For SnO (Pmn2_1), the strain along [001] under uniaxial stress was sought at which the volume per atom equalled 18.679 Å³ to within 0.020 Å³. All runs used PBE+D3(BJ) in VASP. The calculations could be set up at -2, -1, 0, +1 and +2 % and at no other settings.

At -1 %, the initial run yielded 18.465 Å³.

The last result was too low. The next setting, 0 %, was chosen on the side indicated by the fact that stretching a crystal usually gives it more volume. It gave 18.545 Å³.

The last two runs, joined by a straight line, indicated about +1.7 %. At +2 %, the closest available, the result was 18.767 Å³.

By linear estimate from the two latest runs, the target lay near +1.2 %. The next run used +1 % and gave 18.668 Å³.

The tolerance was met, and the search ended here.